**Exercise: setting the band gap of MgO (rock salt) by changing the biaxial strain in the (001) plane**

At which biaxial strain in the (001) plane does the band gap of MgO (rock salt) reach 4.009 eV, within 0.020 eV? We answer this with PBEsol calculations in GPAW 26.7.0. The crystal structures had been relaxed with PBE before these calculations. The available runs cover -1.2, 0, +1.2 and +2.4 %, and no other settings.

The calculation at 0 % comes out at 4.345 eV. This value is above the target. With only one point, the direction is not yet clear, so we try +2.4 % next and get 4.014 eV. The result is within the tolerance, and the search is finished after two runs.